**Locating the pressure at which MgO (wurtzite) attains a given density**

For MgO (wurtzite), the question is which pressure brings the density to 3.148 g/cm³, within 0.010 g/cm³. This is answered by calculations with PBEsol in Quantum ESPRESSO. Runs are limited to 0, 1.5, 3, 4.5 and 6 GPa, and no intermediate settings are available.

The first run, at 0 GPa, gives 2.820 g/cm³. So far the value is too low. It is known that pressure raises the density. The search therefore moves to 3 GPa, which gives 3.082 g/cm³. Since the last step moved toward the target but fell short, the next setting is 4.5 GPa, further along. The result is 3.114 g/cm³. Drawing a straight line through the two most recent points gives about 6.1 GPa for the target. The closest setting we can use is 6 GPa, and it yields 3.145 g/cm³. This lies within the tolerance, and the search is complete after four runs in total.